Which of 16 crystals that contain oxygen has a volume per atom of 13.641 Å³, to within 0.300 Å³? The volume per atom is calculated for one candidate at a time, with PBE in the unnamed plane-wave code. The following table gives the known mean atomic mass for each candidate.

| candidate | structure | mean atomic mass (u) |
|---|---|---|
| SrHf2SnO6 | Amm2 | 65.9 |
| CuO | P6_3mc | 39.8 |
| TiVMn2O6 | R3 | 30.5 |
| LaLu2BiO6 | P-3m1 | 79.4 |
| Al2CO | P-6m2 | 20.5 |
| CoCO3 | R-3c | 23.8 |
| Si3GeO8 | Immm | 23.7 |
| MnZn5O6 | Cm | 39.8 |
| SrZnSn2O6 | P4/mmm | 48.6 |
| Ba2TaSbO6 | P4/mmm | 67.3 |
| SiGeN2O | P2_1 | 28.9 |
| Ba3TaRu2O9 | P4/mmm | 62.6 |
| YCoO3 | cubic perovskite | 39.2 |
| NbAlPb2O6 | Pmm2 | 63.0 |
| Ti2HgO2 | P4mm | 65.7 |
| Zr2SiGeO8 | I-4 | 34.3 |

Among crystals that contain oxygen, a higher mean atomic mass has mostly gone with a larger volume per atom in earlier results. This helps us decide which candidate to try.

The first candidate is MnZn5O6, whose volume per atom comes out at 12.519 Å³. This is too low, so the next candidate should have a higher mean atomic mass: SrZnSn2O6, with 48.6 u. It gives 13.433 Å³. As this falls within the tolerance, the search ends with this crystal, after two runs in total.